The question here is which biaxial strain in its plane gives ZrSeS (single layer) a band gap of 1.13 eV, within 0.03 eV, and we settled it with r2SCAN calculations in VASP. Calculations are available only at -1.5, 0, +1.5 and +3 %, so the answer is limited to these settings.

The search began at +1.5 %, where the value is 1.30 eV. As the result is too high and the direction is not yet known, a second run at 0 % followed, giving 1.12 eV. That is close enough to the target, 1.13 eV, and the search stops here after two runs.